## Finding the strain along [001] under uniaxial stress that gives B2PN (P-4m2) the wanted volume per atom

Using r2SCAN in VASP, I search for the strain along [001] under uniaxial stress at which the volume per atom of B2PN (P-4m2) equals 8.880 Å³, within 0.010 Å³. For this question, I am limited to 0, +1.5, +3 and +4.5 %.

I begin at +1.5 %, which gives 8.789 Å³. My result is too low at this point. Since stretching a crystal usually gives it more volume, the next setting should be +4.5 %. It gives 8.963 Å³. A linear estimate based on the last two runs gives about +3.1 %. Since +3 % is the nearest setting available, I run it and find 8.873 Å³. This is within the tolerance, so the search ends here.